The aim of this search is to find which of 10 crystals that contain germanium has a band gap of 4.23 eV, within 0.10 eV. The band gap is calculated with TASK in GPAW 26.7.0 for one candidate at a time. The crystal structures used here had been relaxed beforehand with r2SCAN. The mean atomic mass of every candidate is already known and is listed in the following table.

| candidate | structure | mean atomic mass (u) |
|---|---|---|
| Ge8Te3Se2S3 | C2/m | 76 |
| GeO2 | Pbcn | 35 |
| Si2GeSn | Pmm2 | 62 |
| TiGe2SnO6 | Fm-3m | 41 |
| ZnCu2GeSe4 | I-42m | 73 |
| Ge3SnTe4 | C2/m | 106 |
| Zn2Ge2SbAsP2 | P1 | 67 |
| Si2GeSnO8 | P-1 | 31 |
| Zn2SiGeSb4 | I-4 | 90 |
| Os2Ge3 | P-4c2 | 120 |

Among crystals that contain germanium, earlier results show that those with a higher mean atomic mass mostly have a smaller band gap. This trend guided the choice of candidates.

1. The first candidate is Ge3SnTe4, and its band gap comes out as 0.20 eV.
2. The value falls short of the target, and the search therefore moves to a lower mean atomic mass. For Si2GeSnO8, with a mean atomic mass of 31 u, the result is 4.28 eV.

This crystal is therefore the one that was sought, found after two runs.